Ga5SbAs2P2 (R3m): biaxial strain in the (0001) plane required for a given strain normal to the plane

At which biaxial strain in the (0001) plane does the strain normal to the plane of Ga5SbAs2P2 (R3m) come to -1.21 %, within 0.10 %? This is determined by calculations with PBE in VASP. The available settings are limited to -3, -1.5, +1.5 and +3 %, and no runs are possible in between.

The initial calculation is made at -1.5 % and returns 0.65 %. The result so far is too high, and a crystal that is stretched in a plane usually gets thinner across it. On that basis the search continues with +1.5 %, which returns -0.62 %. Fitting a straight line to the last two results puts the target near +2.9 %. A run at +3 %, the nearest available setting, yields -1.22 %. This agrees with the target within tolerance, which ends the search.